Which of 10 crystals of three elements comes to an effective hole mass of 0.308 mₑ, within 0.050 mₑ, is found by calculating the candidates one after another with PBE+U in VASP.

Earlier calculations already provide the band gap of each candidate, as listed below.

| candidate | band gap (eV) |
|---|---|
| ZrHf3O8 (Pm-3m) | 3.426 |
| Zn2SeS (P3m1) | 1.717 |
| Hf3TiO8 (Pm-3m) | 2.205 |
| MnCdSe2 (Cm) | 1.101 |
| Cu4SO (P-43m) | 1.435 |
| HfSnO3 (cubic perovskite) | 1.796 |
| ZnGeN2 (R-3m) | 0.831 |
| BeCdF4 (Cmmm) | 3.675 |
| CrGaO3 (R3c) | 2.523 |
| FeSbO3 (R3c) | 2.160 |

For crystals of three elements, earlier results suggest a useful rule: where the band gap is larger, the effective hole mass is mostly larger too. This helps decide which candidate to try.

For Cu4SO, tried first, the effective hole mass is 0.621 mₑ.

This is too high, so the next candidate should have a smaller band gap: MnCdSe2, with 1.101 eV. It gives 0.327 mₑ.

This is close enough to the target of 0.308 mₑ, so this crystal is the one the search was looking for, found after two runs.